**Adjustment of pressure to set the mean nearest-neighbour distance of BaSe (rock salt)**

Question: at which pressure does the mean nearest-neighbour distance of BaSe (rock salt) reach 3.21 Å, within 0.01 Å? The answer is obtained from LDA calculations in Quantum ESPRESSO. Calculations are available only at 0, 1.5, 3 and 6 GPa.

Starting at 0 GPa, the value obtained is 3.25 Å. It is known that pressure usually brings the atoms closer together. As the value so far is too high, the search continued with 1.5 GPa. The result was 3.21 Å. The value of 3.21 Å at 1.5 GPa lies within the tolerance, and the search ends after two runs.